Determination of the pressure that yields a prescribed volume per atom in TaAl2Ni (I4/mmm)

The pressure at which the volume per atom of TaAl2Ni (I4/mmm) reaches 14.546 Å³, within 0.030 Å³, is sought here by calculations with optB88-vdW in SIESTA 5.4.2. The settings considered here are restricted to 0, 1.5, 3, 4.5 and 6 GPa.

The search is begun at 0 GPa, where 15.001 Å³ is found. It is known that pressure lowers the volume per atom. With the current value too high, the calculation was therefore repeated at 3 GPa, which yielded 14.698 Å³. A straight line through the last two runs reaches the target at about 4.5 GPa. The nearest available setting, 4.5 GPa, gives 14.562 Å³. The target is thus reached within the tolerance, and the search was completed after three runs.